### Finding the share of Te replaced by Se that gives CdTe (zinc blende) a set maximum zone-centre vibration frequency

The share of Te replaced by Se is sought at which the maximum zone-centre vibration frequency of CdTe (zinc blende) comes to 166 cm⁻¹ (tolerance 2 cm⁻¹). Method: PET-OMat-S+D3(BJ) in UPET. Runs can be made at 0, 25, 50, 75 and 100 % only.

At 75 %: 177 cm⁻¹. Too high, so a probe at 100 % follows and gives 183 cm⁻¹. A linear estimate puts the target at about 29 %, so 25 % is next and gives 167 cm⁻¹. This matches 166 cm⁻¹ within the tolerance. The search ends after three runs.

The table below gathers these runs in sequence.

```json
[
  {"share replaced (%)": 75, "max. vibration at Γ (cm⁻¹)": 177},
  {"share replaced (%)": 100, "max. vibration at Γ (cm⁻¹)": 183},
  {"share replaced (%)": 25, "max. vibration at Γ (cm⁻¹)": 167}
]
```